Out of 11 crystals that contain bismuth, I looked for one with a maximum zone-centre phonon frequency without LO shift of 198.14 cm⁻¹, within 20.00 cm⁻¹. Each candidate was calculated in turn using PBE in VASP. The table below lists the volume per atom of each candidate, taken from earlier calculations.

| candidate | volume per atom (Å³) |
|---|---|
| BiSb3Te3Se3 (Cm) | 32.6 |
| GaIn3Bi2As2 (R3m) | 33.1 |
| LaGa2BiO6 (P4/mmm) | 12.0 |
| CuBiO2 (P3m1) | 16.7 |
| YNiBi (half-Heusler) | 22.8 |
| Ca2TaBiO6 (Pmm2) | 17.1 |
| Ba2Mn2BiSb3 (I4mm) | 31.3 |
| LaAl2BiO6 (P4/mmm) | 11.0 |
| BiSb3Te5Se (Cm) | 34.0 |
| PbBi (rock salt) | 34.9 |
| BaMg2Bi2 (P-3m1) | 35.0 |

The choice of candidates was guided by earlier results for crystals that contain bismuth, in which a larger volume per atom is mostly accompanied by a lower maximum zone-centre phonon frequency without LO shift.

1. The first candidate is BiSb3Te3Se3, and its maximum zone-centre phonon frequency without LO shift comes out as 177.48 cm⁻¹.
2. Since the result is too low, I moved to Ba2Mn2BiSb3, whose volume per atom is smaller at 31.3 Å³, and this gives 194.80 cm⁻¹.

This lies close enough to the target of 198.14 cm⁻¹, so the search ended with this crystal after two runs.